## Matching a specified maximum zone-centre phonon frequency without LO shift among crystals of two elements

Among 11 crystals of two elements, a crystal with a maximum zone-centre phonon frequency without LO shift of 321.58 cm⁻¹ (tolerance 7.00 cm⁻¹) is sought. Each candidate is calculated separately with LDA in SIESTA. Earlier calculations give the following values of mean nearest-neighbour distance for the candidates.

| candidate | structure | mean nearest-neighbour distance (Å) |
|---|---|---|
| GaSe | R3m | 2.438 |
| SnSe2 | Fd-3m | 2.717 |
| TaIr3 | Cu3Au type | 2.727 |
| Mg2Pd | antifluorite | 2.680 |
| OsAs2 | Pnnm | 2.438 |
| PtRu3 | P-6m2 | 2.608 |
| NbAl3 | I4/mmm | 2.681 |
| TiAl | WC type | 2.814 |
| WO3 | P4/nmm | 1.830 |
| ScGe | rock salt | 2.702 |
| SiGe | zinc blende | 2.392 |

Earlier results for crystals of two elements show that those with a larger mean nearest-neighbour distance mostly have a lower maximum zone-centre phonon frequency without LO shift. This guides the choice of candidates.

Candidate 1: ScGe. Calculated maximum zone-centre phonon frequency without LO shift: 255.27 cm⁻¹. To raise the result, PtRu3 is chosen, whose mean nearest-neighbour distance is smaller (2.608 Å). Its value is 293.76 cm⁻¹. Since the value falls short of the target, the search moves to a smaller mean nearest-neighbour distance. GaSe, at 2.438 Å, gives 316.88 cm⁻¹. The value lies within the tolerance around the target of 321.58 cm⁻¹, so this crystal is the one sought.